For NaLuC4 (Cm), we seek the strain along [100] under uniaxial stress giving a mean nearest-neighbour distance of 1.6677 Å, with a tolerance of 0.0005 Å, from PET-OMAD-S calculations carried out in UPET. Calculations are available only at -2, -1, 0, +1 and +2 %.

A first run at 0 % returns 1.6693 Å. It is known that stretching a crystal usually moves its atoms apart. As the result was too high, the search moved to -2 % and obtained 1.6667 Å.

Drawing a straight line through the last two results gives about -1.2 % for the target. At -1 %, the nearest setting available, the result is 1.6680 Å. The target of 1.6677 Å is thus met within the tolerance, and the search stops here.